This part of the work searches over pressure for Ge4Se3S (Pm) until its band gap matches 1.171 eV to within 0.020 eV, using HSE06 calculations in PySCF. For the geometry, we relied on structures relaxed earlier with rev-vdW-DF2. Runs are only possible at 0, 1, 2, 3 and 4 GPa.

At 0 GPa, the starting point, the result is 1.316 eV. A value that is too high from the very end of the range narrows things down to one side. Our next run therefore used 2 GPa, and it returned 1.051 eV.

Drawing a straight line through the last two results puts the target near 1.1 GPa. We ran the closest available setting, 1 GPa, and got 1.176 eV. That result falls inside the tolerance, which completes the search.

For reference, the full set of runs follows in the order they were carried out.

| pressure (GPa) | band gap (eV) |
|---|---|
| 0 | 1.316 |
| 2 | 1.051 |
| 1 | 1.176 |